## Which of the crystals of space group P6_3/mcm reaches the target longitudinal speed of sound

Using MACE-MPA-0 in MACE, we calculate the longitudinal speed of sound of 10 crystals of space group P6_3/mcm one by one until one reaches 4.77 km/s within 0.10 km/s. The table below lists the mean nearest-neighbour distance of every candidate from earlier calculations.

```
candidate  mean nearest-neighbour distance (Å)
Ta3SnTe6                                2.8504
Zr5Bi3As                                2.9005
Hf3Cr2Al3                               2.6622
Zr5Bi3P                                 2.8560
Ta3SnSe6                                2.6498
Ti3V2Ge3                                2.5650
Sc5CoSb3                                2.7889
Zr5Bi3Sb                                2.9654
Sc5FeSb3                                2.7976
In2Si3O9                                1.7229
```

Among crystals of space group P6_3/mcm, a larger mean nearest-neighbour distance mostly goes with a lower longitudinal speed of sound, according to earlier results. The search uses this to pick the next candidate.

The first candidate is Ta3SnTe6, and its longitudinal speed of sound comes out as 2.81 km/s. Since the value lies below the target, we choose a smaller mean nearest-neighbour distance and calculate Ti3V2Ge3 (2.5650 Å), which gives 6.37 km/s. From a linear estimate, the target lies at a mean nearest-neighbour distance of about 2.6933 Å. Among the candidates left, Hf3Cr2Al3 is closest with 2.6622 Å, giving 4.74 km/s. Hf3Cr2Al3 yields 4.74 km/s and so meets the target. The search takes three runs.